Tuning the change in volume per atom of SnAs (rock salt) by pressure

At what pressure is the change in volume per atom of SnAs (rock salt) equal to -5.100 %, within 0.200 %? We answer with MACE-MPA-0 runs in MACE. The available settings are limited to 1, 2, 3 and 4 GPa.

We begin at 2 GPa and obtain -2.706 %. This is too high, and one run cannot show which way to go, so a second run is made at 3 GPa. It gives -3.881 %.

A straight line through the last two runs reaches the target at about 4.0 GPa. The nearest available setting is 4 GPa, which gives -4.973 %. This lies within the tolerance, so the search ends after three runs.